We look for the biaxial strain in its plane that brings the mean nearest-neighbour distance of In2SeS (single layer) to 2.650 Å, within 0.002 Å, using PBE calculations in CP2K. Only the settings -1.2, 0, +1.2 and +2.4 % are available for runs.

First run: 0 %, giving 2.625 Å. +1.2 % is chosen next, because the value is too low and stretching a crystal usually moves its atoms apart. It gives 2.637 Å. By a straight line through the last two points, the target lies at about +2.5 %. +2.4 % is nearest and gives 2.650 Å. That is within the tolerance. The search stops here, after three runs.